**The shear strain between [11-20] and [0001] at which ScCo3B2 (P6/mmm) reaches a chosen mean nearest-neighbour distance**

We look for the shear strain between [11-20] and [0001] that brings the mean nearest-neighbour distance of ScCo3B2 (P6/mmm) to 2.172 Å, allowing a deviation of 0.001 Å. Each run uses PET-OMat-S in UPET 0.3.1. Runs are possible at 0, +0.75, +1.5 and +2.25 % and at no other setting.

At +1.5 %, the first calculation gives 2.167 Å.

The value lies below the target, but from one run we cannot tell which way to move. A run at 0 % gives 2.176 Å.

The linear estimate from the last two runs is about +0.67 %. The closest setting we can use is +0.75 %, and there the result is 2.171 Å.

The search is therefore complete after three runs, with the result within the tolerance.